We ask at which pressure the band gap of Li2Te (antifluorite) reaches 2.484 eV, within 0.004 eV, and answer this with calculations using PW91 in FLEUR MaX-R8.1. We take the geometries from an earlier relaxation with r2SCAN. Runs are available at 0, 0.5, 1 and 2 GPa and at no other settings.

A first run at 0 GPa returns 2.506 eV.

With the first run at the edge of the range and its value too high, every remaining candidate lies on one side. The search turns to 0.5 GPa and obtains 2.486 eV. This meets the target of 2.484 eV within the tolerance, so no further runs are needed.